Worked solution: matching the mean nearest-neighbour distance of Sr2ZrHfO6 (Fm-3m) by choice of pressure

Question: for which pressure is the mean nearest-neighbour distance of Sr2ZrHfO6 (Fm-3m) equal to 2.183 Å, within 0.003 Å? I settle it with calculations at the PBEsol level in SIESTA. For the calculations, I am limited to 0, 5, 10 and 15 GPa.

I start at 0 GPa, which gives 2.223 Å.

5 GPa is the next setting I try, because the value is too high and pressure usually brings the atoms closer together. It yields 2.203 Å.

A linear estimate from the last two runs puts the target at about 10.0 GPa. I use the nearest setting, 10 GPa, and obtain 2.185 Å.

This is within the tolerance, so the search ends here after three runs.

Here is the full list of runs, kept in the order I ran them.

```
pressure (GPa)  mean nearest-neighbour distance (Å)
0                                             2.223
5                                             2.203
10                                            2.185
```